**Finding a chosen Young's modulus among crystals of space group I4/mmm**

Which of 11 crystals of space group I4/mmm has a Young's modulus of 92.2 GPa, within 10.0 GPa? The Young's modulus is calculated for one candidate at a time. The calculations use MACE-MPA-0 in MACE.

For each candidate, the volume per atom has already been calculated. The values are collected below.

<table>
<tr><th>candidate</th><th>volume per atom (Å³)</th></tr>
<tr><td>ZrMn4Al8</td><td>14.503</td></tr>
<tr><td>W2MoN3</td><td>10.427</td></tr>
<tr><td>V7Cu</td><td>13.103</td></tr>
<tr><td>HfMn4Al8</td><td>14.384</td></tr>
<tr><td>K2Na2HCl3</td><td>26.295</td></tr>
<tr><td>NiIrRu2</td><td>13.419</td></tr>
<tr><td>Sc3In2N5</td><td>12.127</td></tr>
<tr><td>Pt3Re</td><td>15.169</td></tr>
<tr><td>Ba2PdPbO4</td><td>18.185</td></tr>
<tr><td>Ti2NbN3</td><td>10.041</td></tr>
<tr><td>In4Ag3</td><td>22.844</td></tr>
</table>

Earlier results for crystals of space group I4/mmm show a trend. Those with a larger volume per atom mostly have a lower Young's modulus. This guides the choice. First comes Sc3In2N5. Its result is 275.2 GPa. The value is too high. The next crystal, Pt3Re, has a larger volume per atom: 15.169 Å³. It gives 349.6 GPa. The result for Pt3Re moved away from the target. This goes against the rule of thumb. So the volume per atom is not all that counts. The search goes on. We are above the target, so we look for a larger volume per atom. The choice falls on K2Na2HCl3, with 26.295 Å³, which gives 25.8 GPa. A straight line through the last two results puts the target at a volume per atom of about 24.013 Å³. Among the crystals left, In4Ag3 comes nearest, at 22.844 Å³. It gives 16.5 GPa. Against the rule of thumb, In4Ag3 moved the result away from the target. The volume per atom is not the only factor. The search continues. Next is Ba2PdPbO4, whose volume per atom of 18.185 Å³ is smaller. Its result is 85.9 GPa. This is the crystal we were looking for.